## Matching a target density within crystals that contain tantalum

Task: among 13 crystals that contain tantalum, find one with a density of 16.739 g/cm³, within 0.300 g/cm³. I compute one candidate at a time, using PBEsol in VASP. Each candidate with its known mean atomic mass:

| candidate | structure | mean atomic mass (u) |
|---|---|---|
| TaVN2 | P321 | 65 |
| TaV3O8 | Cmmm | 38 |
| Zr2Ta3 | R-3m | 145 |
| Ba3Sr2Ta2Nb2O15 | P3m1 | 57 |
| TaHg2 | Cmmm | 194 |
| Ta3W2MoN6 | P3 | 91 |
| Ta2AlCu | Pmmm | 113 |
| TiTaSi3Ge | C2 | 64 |
| TaNbW2S5O3 | Cm | 71 |
| TaVIn2O8 | Amm2 | 49 |
| TaNbSb2 | Imm2 | 129 |
| Ta4AlTe4Se4 | F-43m | 121 |
| TaVN2 | Imm2 | 65 |

Previous results for crystals that contain tantalum link mean atomic mass and density. Those with a higher mean atomic mass mostly have a higher density, and I choose on that basis.

The first calculation, for TaVN2 (P321), gives 10.518 g/cm³.

Too low a result was obtained, and the next candidate, TaNbSb2, was picked for its higher mean atomic mass of 129 u. Its result is 10.386 g/cm³.

Against expectation, TaNbSb2 ends up further from the target. Other things besides the mean atomic mass matter. I carry on. Since the value is below the target, the next choice is TaHg2, whose mean atomic mass is higher at 194 u. The result is 16.659 g/cm³.

This is the crystal I was looking for.